# Screening films that contain aluminium for a target ionisation energy

We look among 10 films that contain aluminium for one with an ionisation energy of 6.202 eV, within 0.050 eV. The candidates are calculated one after the other with HSE06, using VASP 6.6.1. The calculations use structures that had previously been relaxed with PBE. The following table shows the band gap of the candidates, as found in earlier calculations.

| candidate | crystal structure | film | band gap (eV) |
|---|---|---|---|
| AlGa2SbP2(11-20) | P3m1 | 6.1 Å | 0.881 |
| AlInSbAs(11-20) | R3m | 8.8 Å | 1.547 |
| Al5AsP3N(100) | – | 8 Å, N at the surface | 2.047 |
| AlGa2N3(11-20) | P3m1 | 6.4 Å | 2.969 |
| LiAlO2(11-20) | R-3m | 12.7 Å | 5.096 |
| AlIn2SbAs2(11-20) | P3m1 | 8.7 Å | 1.589 |
| Al5SbAs3P(010) | Imm2 | 8.2 Å | 1.448 |
| Al5As4P(11-20) | R3m | 4.0 Å | 2.714 |
| AlAs(11-20) | wurtzite | 4.0 Å | 2.745 |
| Al3PN2(110) | Cmc2_1 | 5.0 Å | 2.866 |

Earlier results for films that contain aluminium show that those with a larger band gap mostly have a higher ionisation energy. This guides the choice of the next candidate. We start with Al5AsP3N(100). Its ionisation energy is 5.661 eV. That is too low, so the next candidate is a crystal with a larger band gap: AlGa2N3(11-20), whose band gap is 2.969 eV. It gives 6.536 eV. From the last two results, a straight line suggests a band gap of about 2.617 eV. The remaining candidate closest to this is Al5As4P(11-20) (2.714 eV), giving 6.192 eV. This crystal meets the requirement, and the search is complete.